This exercise looks for a density of 15.80 g/cm³, within 0.60 g/cm³, among 11 crystals of space group I4/mmm. Candidates are run one after the other with PBEsol in VASP 6.6.1. Each candidate's mean atomic mass is already available. The table lists it.

| candidate | mean atomic mass (u) |
|---|---|
| HgTe | 164 |
| HfH2 | 60 |
| CaRh2P2 | 62 |
| Te | 128 |
| BaRh2P2 | 81 |
| LiCl | 21 |
| W | 184 |
| Li3Mg5 | 18 |
| BaO2 | 56 |
| CsO2 | 55 |
| BaC2 | 54 |

The search is guided by earlier results for crystals of space group I4/mmm: where the mean atomic mass is higher, the density is mostly higher too.

The first candidate is Li3Mg5. Its density comes out as 1.43 g/cm³. The value is too low. HgTe, with a higher mean atomic mass of 164 u, comes next and gives 10.05 g/cm³. Since the value is below the target, the next choice is W, whose mean atomic mass is higher at 184 u. The result is 19.01 g/cm³. The search ends without a match. Based on the results so far and the search rule, the wanted crystal should have a mean atomic mass between 164 u and 184 u, but none of the untried candidates falls in that range. The closest result came from W, with 19.01 g/cm³.